We want the band gap of Ga4TeSe3 (P6_3mc) to come to 0.33 eV, within 0.01 eV, and ask which strain along [1-100] under uniaxial stress achieves this. The answer comes from rev-vdW-DF2 calculations in VASP. The choice is restricted to 0, +0.5, +1 and +1.5 %, since these are the only settings at which a run can be made.

The search opens with a run at 0 %, which gives 0.36 eV.

An extreme setting was used first, and it produced a value above what we want. The search can only go one way from there. The next run, with +0.5 %, gives 0.33 eV. This is within the tolerance, and the search ends here after two runs.